This entry documents a search for the biaxial strain in the (11-20) plane at which Ta2Nb3MoC6 (P3m1) attains a mean nearest-neighbour distance of 2.1630 Å (tolerance 0.0030 Å), using PBEsol in the unnamed code. The search is restricted to the computed settings, namely -3, -2, -1 and 0 %.

The first run, at 0 %, gives 2.2061 Å.

As stretching a crystal usually moves its atoms apart, and the value obtained so far was too high, the search continued with -1 %. The result was 2.1847 Å.

On a straight line through the last two results, the target lies at approximately -2.0 %. At -2 %, the closest available setting, the value is 2.1630 Å.

With this result the target of 2.1630 Å is met within the tolerance, and the search ends.

The table below summarises the runs described above, listed in the sequence in which they were made.

| strain (%) | mean nearest-neighbour distance (Å) |
|---|---|
| 0 | 2.2061 |
| -1 | 2.1847 |
| -2 | 2.1630 |